## A target elastic constant C11 among crystals that contain silicon

Calculations with PET-OMAD-S in UPET 0.3.1 are run on 8 crystals that contain silicon in turn. The aim is an elastic constant C11 of 61.9 GPa. The tolerance is 9.0 GPa.

The following table lists the mean nearest-neighbour distance of each candidate. These values come from earlier calculations.

```
candidate   structure  mean nearest-neighbour distance (Å)
WSiAs          P4/nmm                                 2.56
Hf2Si2PI         P4mm                                 2.65
CdSiN2           P3m1                                 1.83
MoSiC2          P-4m2                                 1.92
SiSn2Pb          P3m1                                 2.67
LiAg2Si       Heusler                                 2.67
Ta2NbSi3C6       P3m1                                 1.96
Si5Sn3          P-43m                                 2.46
```

For crystals that contain silicon, earlier results show a trend. Where the mean nearest-neighbour distance is larger, the elastic constant C11 is mostly lower. The choice of candidates follows this trend. The first candidate is MoSiC2. Its elastic constant C11 comes out as 326.9 GPa. This result is too high. The next candidate therefore has a larger mean nearest-neighbour distance. It is SiSn2Pb, with a mean nearest-neighbour distance of 2.67 Å. Its result is 64.5 GPa. The target of 61.9 GPa is met by this crystal. The search stops after two runs.